## Target Debye temperature among crystals of three elements

Among 14 crystals of three elements, the workflow seeks one with a Debye temperature within 4.0 K of 430.7 K, calculating the Debye temperature with MEAM in LAMMPS 22 Jul 2025 for one candidate at a time.

Known mean atomic mass for all candidates:

| candidate | structure | mean atomic mass (u) |
|---|---|---|
| FeCoNi6 | Pmm2 | 58.37 |
| MnFe2Co | P4mm | 56.39 |
| MnCoNi2 | Pmmm | 57.81 |
| MnFeNi6 | Fm-3m | 57.87 |
| MnFe2Ni5 | Cmmm | 57.51 |
| MnFe2Ni9 | P-3m1 | 57.91 |
| Al2CoNi | P2_1 | 42.90 |
| MnCo2Ni | Pmm2 | 57.87 |
| Fe2CoNi | P4mm | 57.33 |
| FeCo4Ni3 | P3m1 | 58.46 |
| Fe2Co2Ni | C2/m | 57.65 |
| MnFeCo2 | Imm2 | 57.16 |
| Mn2FeCo5 | I4/mmm | 57.55 |
| MnFeCo2 | P4/mmm | 57.16 |

In earlier results on crystals of three elements, mean atomic masses and Debye temperatures mostly rise together, a higher mean atomic mass going with a higher Debye temperature. The search relies on this.

1. Run 1: FeCo4Ni3, giving 472.3 K.
2. Next, with a lower mean atomic mass: MnFe2Co (56.39 u), giving 417.3 K.
3. The result lies below the target, so the search moves to a higher mean atomic mass. MnCoNi2, at 57.81 u, gives 433.6 K.

The search stops here, since this crystal matches 430.7 K.